**Screening crystals that contain tantalum by basal-plane Drude plasma energy**

The aim is a crystal with a basal-plane Drude plasma energy of 7.5 eV, within 0.2 eV, chosen from 9 crystals that contain tantalum. Candidates are calculated one by one with PBEsol in VASP.

For each candidate the Fermi velocity is already available from earlier calculations. I list them here.

| candidate | mean Fermi velocity (×10⁵ m/s) |
|---|---|
| TiTaCN (P3m1) | 2.6 |
| TaMo (P4/nmm) | 7.2 |
| TaWGe (I4mm) | 4.7 |
| TaVGe (P3m1) | 3.1 |
| TiTaC (P3m1) | 2.7 |
| TaAlPt2 (P4/mmm) | 4.6 |
| SrTaSe2 (P-6m2) | 3.5 |
| TaNbGe (P3m1) | 4.3 |
| TaMoN (R3m) | 4.0 |

Within crystals that contain tantalum, earlier results point to a trend: the Fermi velocity and the basal-plane Drude plasma energy mostly increase together. I choose the next candidate with this in mind.

For TaVGe, the first candidate, I find 3.6 eV.

The result is too low. The next candidate should have a higher Fermi velocity, so I take TaWGe, with 4.7 ×10⁵ m/s, and obtain 5.2 eV.

A linear estimate from the last two runs gives a Fermi velocity of about 7.0 ×10⁵ m/s. The closest candidate still available is TaMo, at 7.2 ×10⁵ m/s, and it comes out at 7.8 eV.

After three runs, I have to stop the search here. From the results so far and the rule that guided it, the crystal I want should have a Fermi velocity between 4.7 ×10⁵ m/s and 7.2 ×10⁵ m/s, but none of the candidates I have not yet tried falls in that range. The closest I came was TaMo, with 7.8 eV.